A crystal with the wanted density among crystals of space group R3m that contain selenium

Which of these 10 crystals of space group R3m that contain selenium has a density of 4.16 g/cm³, within 0.10 g/cm³? I calculated the density one candidate at a time with PBEsol in VASP. Here is the known mean atomic mass for every candidate:

```
candidate    mean atomic mass (u)
Sn4SeS7                      64.9
Hg5Se2S3                    125.7
Al3AsSe3                     56.1
Be2SeSO2                     26.8
AlCuSe2                      62.1
Be4CdSe2S3                   40.3
Zn5SeS4                      53.4
Mg2Zn2CdSe5                  68.7
Ni2SeS                       57.1
Be3CdSe3S                    51.1
```

Guide for the choice: in earlier results for crystals of space group R3m that contain selenium, those with a higher mean atomic mass mostly also have a higher density.

1. Sn4SeS7 goes first and comes out at 4.58 g/cm³.
2. The result is above the target, so the next candidate should have a lower mean atomic mass. Al3AsSe3 has 56.1 u and comes out at 4.20 g/cm³.

That is the one. Finished after two runs.